The question is which pressure brings the volume per atom of ZrRu (CsCl type) to 16.65 Å³, within 0.03 Å³. Calculations with PBEsol in GPAW answer it. Runs are possible only at 0, 2, 4 and 8 GPa.

First setting: 8 GPa. Result: 16.21 Å³. The value so far is too low. It is known that pressure lowers the volume per atom. This points to 4 GPa. The run there gave 16.51 Å³.

A straight line through the last two runs reaches the target near 2.1 GPa. The nearest available setting is 2 GPa. It gives 16.67 Å³. This is close enough to 16.65 Å³. The search is complete.